The task is to find out at which biaxial strain in the (001) plane the density of Si3GeSn2C4 (R3m) equals 5.01 g/cm³, within 0.02 g/cm³, using calculations with r2SCAN in the unnamed code. The available settings are 0, +1, +2 and +3 %, and runs can only be done at these values.

The calculation at 0 % comes first and gives 5.06 g/cm³.
So far the value is too high. Here some physics helps: stretching a crystal usually lowers its density. Following that, we try +2 % and get 4.90 g/cm³.
Following a straight line through the last two runs, the target should be at about +0.6 %. So we try +1 %, the nearest available setting, and get 4.98 g/cm³.
Between 0 % and +1 % there are no other settings to try, and the target of 5.01 g/cm³ falls between their results. Neither result is within the tolerance, though. The best we have is +1 %, at 4.98 g/cm³. A straight-line estimate puts the target at about +0.6 %.